Calculations with PBEsol in GPAW 26.7.0 are used to answer one question: at which biaxial strain in the (100) plane does Sn3SeS2 (Immm) reach a volume per atom of 23.887 Å³, within 0.040 Å³? Runs can only be made at -3, -2, -1 and 0 %.

We start at 0 %. The result is 24.469 Å³. Here the result is too high. Since stretching a crystal usually gives it more volume, we can tell where to look rather than guess. The next run uses -2 %, and it yields 23.872 Å³. This meets the target of 23.887 Å³ within the tolerance. The search took two runs. If we interpolate between the runs, 23.887 Å³ is reached exactly at roughly -1.95 %.